### Finding the strain along [1-100] under uniaxial stress that gives NaNbN2 (R-3m) a chosen density

At which strain along [1-100] under uniaxial stress does NaNbN2 (R-3m) reach a density of 4.90 g/cm³, within 0.01 g/cm³? We answer this with PBE calculations in Quantum ESPRESSO 7.5. Only the settings -1, 0, +1 and +2 % are available for runs.

We start at 0 % and obtain 4.93 g/cm³. So far the result is too high. Given that stretching a crystal usually lowers its density, +2 % is the natural next step, and it gives 4.87 g/cm³. Linearly, the last two runs point to about +1.0 %. Running at +1 %, the nearest available, yields 4.90 g/cm³. The target of 4.90 g/cm³ is thus met within the tolerance after three runs.